Tuning the band gap of SiO2 (P6_222) by biaxial strain in the (11-20) plane

This search varies the biaxial strain in the (11-20) plane for SiO2 (P6_222). The target is a band gap of 6.226 eV, give or take 0.010 eV. The calculations use r2SCAN in VASP 6.6.1. The settings available for runs are -2, -1, 0, +1 and +2 %, and no others.

At 0 %, the first run yields 6.286 eV. This lies above the target. A second run at −2 % should show which way to go. It yields 6.328 eV. A linear estimate from the last two runs points to about +2.9 %. We run at +2 %, the closest setting available. The result is 6.123 eV. The results at 0 % and +2 % bracket the target. So we try +1 %, which lies between them. The result is 6.221 eV. The tolerance is met, so the search ends. It took four runs in total. Interpolated, the point where the value equals 6.226 eV lies near +0.92 %.